Among 12 crystals of space group Cmcm, one is sought whose volume per atom equals 13.0 Å³ within 0.4 Å³. The candidates are calculated one after the other with PBE+U in VASP 6.6.1. Already known for all candidates is the mean atomic mass, listed in the table below.

| candidate | mean atomic mass (u) |
|---|---|
| Gd3MnSi2B5 | 57.90 |
| RbGd2Au3Te5 | 148.08 |
| Ga2InFe3O9 | 37.72 |
| HfInNiF7 | 48.50 |
| VCu2OF4 | 33.75 |
| CsNaCrO3 | 42.65 |
| Cs2CrOF4 | 51.23 |
| VCdCuO4 | 41.56 |
| LiGdF4 | 40.03 |
| ZrCr2O5 | 34.40 |
| Gd3Rh4Ru | 123.06 |
| CaMgV2O6 | 26.23 |

The choice is guided by earlier results for crystals of space group Cmcm: where the mean atomic mass is higher, the volume per atom is mostly larger as well.

Starting with RbGd2Au3Te5, the calculated volume per atom is 34.1 Å³. As the value exceeds the target, the next candidate should have a lower mean atomic mass. This is CaMgV2O6, at 26.23 u, which gives 10.9 Å³. The last two results suggest, by a linear estimate, a mean atomic mass of about 37.26 u. Ga2InFe3O9 is closest among those left, at 37.72 u. It yields 11.3 Å³. As the value falls short of the target, the next candidate should have a higher mean atomic mass. This is HfInNiF7, at 48.50 u, which gives 14.8 Å³. The last two results, joined by a straight line, point to a mean atomic mass of about 42.96 u. The nearest candidate left is CsNaCrO3 (42.65 u), which gives 16.0 Å³. The rule of thumb fails for CsNaCrO3, whose result moved away from the target. The mean atomic mass is thus not decisive on its own, and further candidates are calculated. Since the value is too high, a candidate with a lower mean atomic mass is chosen, namely LiGdF4 (40.03 u). The calculation gives 13.2 Å³. This crystal therefore satisfies the condition, and the search ends after six runs.